WMoSe2S2 (P-6m2), mean nearest-neighbour distance. Want 2.459 Å, within 0.002 Å. Will scan biaxial strain in the (0001) plane. PBE+D3(BJ) calculations in VASP. The available settings are -3, -1.5, 0, +1.5 and +3 %. Nothing in between can be run.

First calculation at 0 % gives 2.469 Å.

The result is too high. From physics, stretching a crystal usually moves its atoms apart. So the search goes to -3 %. It gives 2.452 Å.

A line through the last two points hits the target near -1.8 %. Closest option is -1.5 %. Got 2.460 Å.

This meets the target of 2.459 Å. Done after three runs.